We determine the pressure at which the minimum direct gap of Al4SbAs3 (R3m) reaches 0.73 eV, within 0.02 eV, using PBE calculations in Quantum ESPRESSO 7.5. Calculations are available only at 0, 2, 4 and 8 GPa.

We begin at 0 GPa, which gives 0.60 eV. At the extreme setting the first result was too low, which leaves settings on one side only. The next run, at 4 GPa, gave 0.84 eV. From the last two runs, a linear estimate puts the target at about 2.2 GPa. The closest available setting is 2 GPa, which gives 0.74 eV. The result meets the target of 0.73 eV within the tolerance, ending the search after three runs.